Which of the 12 films that contain copper has a work function of 4.449 eV, to within 0.050 eV? The work function is calculated for one candidate at a time with LDA in CP2K 2026.2. For reference, the table below lists the mean nearest-neighbour distance of every candidate, taken from earlier calculations.

| candidate | crystal structure | film | mean nearest-neighbour distance (Å) |
|---|---|---|---|
| Ni3CuSn2(001) | – | 13 Å, Sn at the surface | 2.4603 |
| AlCu(11-20) | R-3m | 8.2 Å | 2.5025 |
| LaAl3Cu(100) | – | 8 Å, Cu at the surface | 2.5802 |
| MgZnCuO3(001) | – | 9 Å, Cu at the surface | 2.0140 |
| Ti5Cu2Si3(010) | – | 9 Å, Cu at the surface | 2.4276 |
| YSc2Cu3(110) | – | 7 Å, Sc at the surface | 2.7240 |
| Cu3SeO2(101) | – | 8 Å, Se at the surface | 1.9583 |
| Cu2Sn3(0001) | P6_3/mmc | 12.6 Å | 2.6014 |
| YCu(110) | – | 7 Å, Y at the surface | 2.8255 |
| TiAl2Cu(100) | Pmn2_1 | 6.2 Å | 2.5271 |
| ZrCuSiAs(100) | P4/nmm | 5.5 Å | 2.4982 |
| CuAg2Sn(100) | Pmn2_1 | 6.9 Å | 2.7565 |

The choice of candidate is guided by earlier results for films that contain copper: in these, the mean nearest-neighbour distance and work function mostly move in opposite directions, so a larger mean nearest-neighbour distance points to a smaller work function.

The first candidate is ZrCuSiAs(100), with a calculated work function of 4.850 eV.

As the value exceeds the target, a crystal with a larger mean nearest-neighbour distance is chosen next. This is Cu2Sn3(0001), at 2.6014 Å, and the result is 4.433 eV.

This is the crystal the search was looking for, so it ends here.